The question is which biaxial strain in the (0001) plane gives Ta5Cr3Al2C6 (P3m1) a density of 9.944 g/cm³, allowing a deviation of 0.030 g/cm³. I answer it with UPET, at the PET-OMat-S level. The available settings are limited to -1.5, 0, +1.5 and +3 %. No other settings can be run.

I start at 0 % and obtain 10.303 g/cm³. I next try +3 %, because the current value is too high and stretching a crystal usually lowers its density. The run gives 9.950 g/cm³. With this value inside the tolerance, the search is complete after two runs.